This search looked for the isotropic strain at which BAs (zinc blende) had a width of the top valence band of 5.19 eV, within 0.04 eV. All runs used LDA in the unnamed plane-wave code. Runs were limited to -2, -1.5, -0.5, 0, +0.5, +1, +1.5, +2, +2.5 and +3 %, and the answer was sought among these settings only.

We started at −1.5 %, which gave 5.64 eV.

Because the value was too high and one run could not tell the direction, the next run was placed at +0.5 %. It gave 5.28 eV.

A straight line through the last two runs reached the target at about +1.00 %. The nearest available setting was +1 %, which gave 5.19 eV.

That result was close enough to 5.19 eV, so the search stopped after three runs.